Here the question is which of 9 single layers gives a band gap of 1.94 eV. A deviation of 0.10 eV is allowed. The band gap is calculated candidate by candidate, using r2SCAN+D4 in the unnamed plane-wave code.

The table below shows the mean nearest-neighbour distance for each candidate. These values come from earlier calculations.

```
candidate   mean nearest-neighbour distance (Å)
CdCl2                                    2.6427
BN                                       1.4428
AlCl3                                    2.3239
AlN                                      1.7911
Al6TeSe3S2                               2.4116
GaN                                      1.8349
In6Te2Se3S                               2.6434
In2TeSe                                  2.7422
Hg2AsI                                   2.6776
```

Among single layers, a larger mean nearest-neighbour distance mostly goes with a smaller band gap. Earlier results show this. We use it to pick the next candidate. The first candidate is Al6TeSe3S2. Its band gap comes out at 2.29 eV. This lies above the target. A larger mean nearest-neighbour distance should help. In6Te2Se3S is taken next, with a mean nearest-neighbour distance of 2.6434 Å. The result is 1.96 eV. This crystal meets the target of 1.94 eV. The search is complete.